Calculations with SevenNet-l3i5 in SevenNet are made one candidate at a time to find which of 14 crystals of space group R-3m has a mean nearest-neighbour distance of 1.993 Å, within 0.050 Å. For every candidate, the mean atomic mass is known in advance, as listed here.

```
candidate	mean atomic mass (u)
MgZn3Se4	67.0
NiPt4	167.8
ZrSi3N4	28.9
InCuSe2	84.1
Y4MgScFe2	67.1
CoPd	82.7
Pb2TeSe	155.2
NaCrSe2	58.2
Mn2Ni4HgGe	77.2
Sn2TeSe	111.0
Nb5Al2C3	55.5
Li2MgMn3O8	23.6
ZnCdTe2	108.2
SnPbSe2	121.0
```

Earlier results for crystals of space group R-3m show that a higher mean atomic mass mostly comes with a larger mean nearest-neighbour distance. This trend guides the choice of candidates. For Y4MgScFe2, the first candidate, the mean nearest-neighbour distance comes out as 3.082 Å. The value lies above the target, so ZrSi3N4, whose mean atomic mass is lower at 28.9 u, is calculated next. It gives 1.971 Å. This matches the target within the tolerance, so this crystal is the one sought.